A target maximum gap near the Fermi level among nitrogen-doped crystals

Which of 12 nitrogen-doped crystals has a maximum gap near the Fermi level of 0.60 eV, within 0.06 eV? We calculated the maximum gap near the Fermi level for one candidate at a time with GFN1-xTB in tblite 0.8.0.

For each candidate, the change in volume per atom from earlier calculations is as follows:

| candidate | crystal structure | defect | change in volume (%) |
|---|---|---|---|
| W3MoS8 | Pmm2 | N-doped, cell of 24 atoms | −0.967 |
| WMoS4 | P-6m2 | N-doped, cell of 24 atoms | −1.255 |
| Si4SnC5 | P3m1 | N-doped, cell of 30 atoms | −0.747 |
| W4Se5S3 | P3m1 | N-doped, cell of 36 atoms | −0.840 |
| SiC | P6_3mc | N-doped, −1.6% biaxial strain in the (0001) plane, cell of 32 atoms | 0.025 |
| GeC | P3m1 | N-doped, cell of 30 atoms | 1.728 |
| SiGe5C6 | P31m | N-doped, cell of 36 atoms | 1.045 |
| WS2 | P6_3/mmc | N-doped, +2% biaxial strain in the (0001) plane, cell of 24 atoms | −0.179 |
| WMoSe2S2 | P3m1 | N-doped, cell of 36 atoms | −0.716 |
| Si5SnC6 | R3 | N-doped, cell of 24 atoms | −0.191 |
| SiC5 | P3m1 | N-doped, +0.75% biaxial strain in the (0001) plane, cell of 54 atoms | −0.087 |
| Si7SnC8 | Cm | N-doped, cell of 32 atoms | −0.468 |

For nitrogen-doped crystals, earlier results show that a larger change in volume per atom mostly goes with a larger maximum gap near the Fermi level. The choice of candidate follows this. The search starts with N-doped GeC, giving 1.97 eV. The value is too high, so the next candidate, N-doped SiC, has a smaller change in volume per atom (0.025 %). It yields 1.97 eV. The result is above the target, so we moved to N-doped WMoS4, whose change in volume per atom is smaller at −1.255 %. It gives 0.22 eV. A straight line through the last two results puts the target at a change in volume per atom of about −0.977 %. Of those left, N-doped W3MoS8 comes nearest (−0.967 %), and it gives 0.57 eV. So this is the one, and the search is complete after four runs.